The product of resistivity and mean free path of CaSi (Cmcm) should reach 24.28 ×10⁻¹⁶ Ω m², within 0.04 ×10⁻¹⁶ Ω m². The biaxial strain in the (001) plane needed for this is found from PBEsol calculations in VASP. Calculations are available only at the following settings: -0.8, 0, +0.8 and +1.6 %.

The run at +0.8 % comes first and gives 24.54 ×10⁻¹⁶ Ω m². Since the value is too high and its trend unknown, a second run is made at 0 %. It yields 24.80 ×10⁻¹⁶ Ω m². The last two runs, joined by a straight line, meet the target at about +1.60 %. The run at +1.6 %, the nearest available, gives 24.30 ×10⁻¹⁶ Ω m². The result meets the target of 24.28 ×10⁻¹⁶ Ω m² within the tolerance, so no further run is needed. The search took three runs.

The runs described above are listed below in the order in which they were made.

\begin{tabular}{lr}
\hline
strain (\%) & resistivity × mean free path (×10⁻¹⁶ Ω m²) \\
\hline
0.8 & 24.54 \\
0 & 24.80 \\
1.6 & 24.30 \\
\hline
\end{tabular}